Using VASP 6.6.1 with PBE+U, the lattice parameter a was computed candidate by candidate to find which of 11 crystals of space group Im-3 comes to 7.53 Å within 0.02 Å. For each candidate, the known mean atomic mass is given in the following table.

| candidate | mean atomic mass (u) |
|---|---|
| SrNi3Sn4O12 | 47 |
| CaTi4Co3O12 | 30 |
| CaCr4Ni3O12 | 31 |
| Ti4Ni3PbO12 | 38 |
| SrMn3Pt4O12 | 61 |
| Mn4TlNi3O12 | 40 |
| YMn7O12 | 33 |
| LuMn3Ni4O12 | 38 |
| BaMn3Ni4O12 | 36 |
| CaMn4Zn3O12 | 32 |
| GdFe4As12 | 75 |

In earlier results for crystals of space group Im-3, a higher mean atomic mass usually came with a larger lattice parameter a. Candidates were selected with this in mind.

The search opens with CaTi4Co3O12, whose lattice parameter a comes out at 7.50 Å. Since the value falls short, a candidate with a higher mean atomic mass comes next. That is CaMn4Zn3O12 (32 u), which gives 7.39 Å. Contrary to the rule of thumb, the value for CaMn4Zn3O12 lies further from the target, which indicates that the mean atomic mass alone does not decide the outcome. Since the value is below the target, the next choice is Ti4Ni3PbO12, whose mean atomic mass is higher at 38 u. The result is 7.54 Å. Hence this crystal is the one being looked for, and no further candidates need to be examined.